Search over strain along [11-20] under uniaxial stress for a target transverse strain in MoS2 (P6_3/mmc)

At which strain along [11-20] under uniaxial stress does the transverse strain of MoS2 (P6_3/mmc) come to 0.31 %, within 0.03 %? This is determined by calculations with LDA in SIESTA. No settings other than -1.5, -0.75, +0.75 and +1.5 % can be run.

Run 1 at -0.75 %: 0.14 %.

Status: the value is too low. It is known that a crystal that is stretched in one direction usually shrinks across it. Setting -1.5 % lies on the side this indicates, and its result is 0.30 %. This agrees with the target within tolerance, which ends the search.